# Finding the pressure that gives AlGaO3 (R-3) a chosen minimum direct gap

We want the minimum direct gap of AlGaO3 (R-3) to come to 6.11 eV, within 0.01 eV, and ask which pressure achieves this. The answer comes from HSE06@PBE calculations in GPAW 26.7.0. The crystal structures used here had been relaxed beforehand with PBEsol. The choice is restricted to 0, 1.5, 3 and 4.5 GPa, since these are the only settings at which a run can be made.

Our first calculation is made at 0 GPa. It gives 5.96 eV. Starting at an end of the range gave a value that was too low. That leaves a single direction to search in, and the next choice is 3 GPa. It yields 6.11 eV. The search is finished, since this value is close enough to 6.11 eV. It took two runs.